To identify which of 11 crystals that contain zinc had a formation energy of -1.3029 eV/atom within 0.0500 eV/atom, the candidates were calculated individually with rev-vdW-DF2 in VASP 6.6.1.

The following table gives the mean atomic mass of each candidate, which was known before the search began.

```
candidate          mean atomic mass (u)
Zn2GeO3 (P3m1)                    41.90
ZnCdSe2 (P4mm)                    83.93
ZnSiO3 (R3m)                      28.29
ZnGeSn2O4 (P4mm)                  54.93
ZnGa2S4 (I-4)                     47.58
Zn2SeS (P3m1)                     60.45
ZnPbSeS (P6_3mc)                  95.90
ZnCu2WO4 (P4/mmm)                 55.04
MgZnSeS (R3m)                     50.18
ZnSn5O6 (P4mm)                    62.91
Zn3SiSe (P3m1)                    60.64
```

Among crystals that contain zinc, a higher mean atomic mass had been found mostly to go with a higher formation energy in earlier results. The search made use of this trend.

The first calculation, for Zn3SiSe, yielded 0.0444 eV/atom. To lower the result, a candidate with a lower mean atomic mass was selected, namely ZnSiO3 (28.29 u). It gave -1.8092 eV/atom. A linear estimate based on the last two results gave a mean atomic mass of about 37.13 u. The candidate Zn2GeO3, with 41.90 u, was closest and resulted in -1.2901 eV/atom. The target was met by Zn2GeO3, with a value of -1.2901 eV/atom, after three runs.